**Screening of crystals of 5 elements by longitudinal speed of sound**

This search looked among 10 crystals of 5 elements for one with a longitudinal speed of sound of 4.19 km/s, within 0.10 km/s, calculating one candidate after another with r2SCAN in the unnamed code. The table below lists the mean nearest-neighbour distance of each candidate, taken from earlier calculations.

| candidate | structure | mean nearest-neighbour distance (Å) |
|---|---|---|
| Ba2Fe2H2Se2O | I4/mmm | 2.47 |
| AlB2SbAsP | Cm | 2.15 |
| MgAg2SnTe3S | Cc | 2.60 |
| Na2LiLu3Rh3Sb3 | Imm2 | 2.85 |
| Al2GaCd3Bi3Te3 | Cm | 2.73 |
| Al2B4Sb2AsP3 | Cm | 2.13 |
| In2Cu2TeSeS2 | P1 | 2.40 |
| Ga2CuAgTe2Se2 | C2 | 2.51 |
| Li2In4Bi2SeS3 | C2 | 2.57 |
| LuScAlBiO6 | R3 | 2.02 |

Previous results for crystals of 5 elements indicated that the longitudinal speed of sound mostly fell as the mean nearest-neighbour distance rose, those with a larger mean nearest-neighbour distance having a lower longitudinal speed of sound. The search followed this. The search began with LuScAlBiO6, which gave 5.90 km/s. Too high, so the search moved to a larger mean nearest-neighbour distance, choosing In2Cu2TeSeS2 at 2.40 Å. It gave 4.13 km/s. That result was within the tolerance, and the search among the crystals ended with this one.